At which strain along a shortest lattice vector under uniaxial stress does VTeSe (single layer) reach an electron affinity of 5.097 eV, within 0.008 eV? This is answered with r2SCAN+rVV10 calculations in VASP. Only the settings 0, +1, +2 and +3 % are available for calculation.

A first calculation at 0 % gives 5.037 eV.

A value that is too low at the end of the range leaves only one direction open. This was the case for the first run. The next run used +2 %. The calculation gave 5.119 eV.

A linear estimate from the last two runs places the target near +1.5 %. The run at +1 %, the nearest available setting, gives 5.078 eV.

The search stops at the neighbouring settings +1 % and +2 %. The target of 5.097 eV lies between the two results. Neither of them is within the tolerance. We report +1 % as the closest, with 5.078 eV. A straight-line estimate between the two gives about +1.5 %.